Among 13 films that contain cadmium, we looked for a crystal whose electron affinity came to 4.26 eV, to within 0.07 eV, running PBEsol in VASP 6.6.1 for one candidate at a time. The table below gave the band gap for every candidate, taken from earlier calculations.

```
candidate         crystal structure                    film  band gap (eV)
CaCdF4(11-20)                  R-3m                   3.8 Å            4.4
MgZnCdO3(010)                    Cm                   6.6 Å            1.4
CaCd2Sb2(10-11)                   –  7 Å, Ca at the surface            0.7
MgZnCd2O4(11-20)               P3m1                   5.1 Å            1.2
MgCdS2(11-20)                   R3m                   6.1 Å            2.4
MgCd3O4(010)                   Amm2                  13.0 Å            0.5
CdCu2GeSe4(100)               I-42m                   8.6 Å            0.7
CdSb(001)                      Pbca                  17.1 Å            0.4
Mg2Cd3O5(110)                     –  9 Å, Mg at the surface            0.9
Ca3CdO4(110)                 P4/mmm                  11.9 Å            1.9
Cd4HgS5(11-20)                  R3m                   6.2 Å            1.5
Cd3Hg2Te5(100)                I-4m2                   4.6 Å            1.5
ZnCd2SeS2(100)                 Imm2                   4.1 Å            2.2
```

Earlier results for films that contain cadmium showed that those with a larger band gap mostly had a smaller electron affinity. We used that to guide the choice.

1. First up was CdCu2GeSe4(100). Its electron affinity was 4.76 eV.
2. To bring the value down, the next pick had a larger band gap. It was MgZnCdO3(010), whose band gap was 1.4 eV, and the result was 4.28 eV.

This was the crystal we wanted, so we stopped there.